Among 12 crystals of four elements, we want the one whose effective hole mass lies within 0.090 mₑ of 1.827 mₑ. We calculate the effective hole mass for one candidate at a time with revTPSS, using VASP. Before these calculations, all structures had been relaxed with r2SCAN.

The table below lists the minimum direct gap of each candidate, taken from earlier calculations.

```
candidate              minimum direct gap (eV)
GaSnBO4 (Pnma)                           3.195
Ba3Nb2PbO9 (P6_3/mmc)                    2.977
Ba3SrNb2O9 (P6_3/mmc)                    3.554
Si2GeSnO8 (P3)                           3.784
Al2Ga3InP6 (Cm)                          1.451
Zn2Cd4Se3S3 (P3m1)                       0.922
Sc2AlIn2N5 (R-3m)                        1.846
Al7Sb2As2P3 (R3m)                        0.920
Zn4SiSnO8 (F-43m)                        1.492
Sr3HfTiO7 (I4mm)                         2.230
Sr3ZrHfO7 (I4mm)                         3.633
Ti2SnPb3O9 (Cm)                          2.683
```

For crystals of four elements, previous results indicate that the effective hole mass mostly rises with the minimum direct gap: a larger minimum direct gap tends to mean a larger effective hole mass. The choice of candidate follows this trend.

The calculation for Zn2Cd4Se3S3, our first candidate, returns 0.328 mₑ. To bring the value up toward the target, we try a larger minimum direct gap. Ba3Nb2PbO9, at 2.977 eV, gives 0.905 mₑ. That is below the target, so the next candidate should have a larger minimum direct gap: Si2GeSnO8, whose minimum direct gap is 3.784 eV. It gives 2.522 mₑ. According to a straight line through the two most recent results, the target corresponds to a minimum direct gap of about 3.437 eV. The candidate closest to this value is Ba3SrNb2O9, with 3.554 eV, and it produces 2.482 mₑ. To bring the value down toward the target, we try a smaller minimum direct gap. GaSnBO4, at 3.195 eV, gives 1.778 mₑ. That result is within the tolerance, so this crystal is the one sought.